For Al3AsP2 (P3m1), the strain along [0001] under uniaxial stress is sought at which the volume per atom equals 21.790 Å³, within 0.010 Å³. Calculations with PBE, carried out in the unnamed plane-wave code, provide the answer. Calculations can be performed only at the following settings: -1, -0.5, 0, +0.5 and +1 %.

The initial run is made at 0 %. It gives 21.721 Å³. The next run uses +1 % and gives 21.856 Å³. This setting was chosen because the value so far was too low, and stretching a crystal usually gives it more volume.

On a linear estimate from the preceding two runs, the target should be met near +0.51 %. The next run is at +0.5 %, the nearest setting available, and gives 21.789 Å³. This result agrees with the target of 21.790 Å³ within the tolerance, and the search ends after three runs.